### Setting biaxial strain in the (0001) plane to reach a given band gap in Ba3SrNb2O9 (P6_3/mmc)

The biaxial strain in the (0001) plane giving Ba3SrNb2O9 (P6_3/mmc) a band gap of 5.97 eV (within 0.01 eV) is sought. Each run uses PBE0@PBE in GPAW. Geometry from a prior relaxation with r2SCAN. Runs are available only at 0, +1, +2 and +3 %.

Run 1, at 0 %: 6.04 eV.
Result of the first run is above the target. That run already sat at the limit of the range, so the search can only move one way. +1 % gives 5.98 eV.
This is within the tolerance around the target of 5.97 eV, so the search ends here after two runs.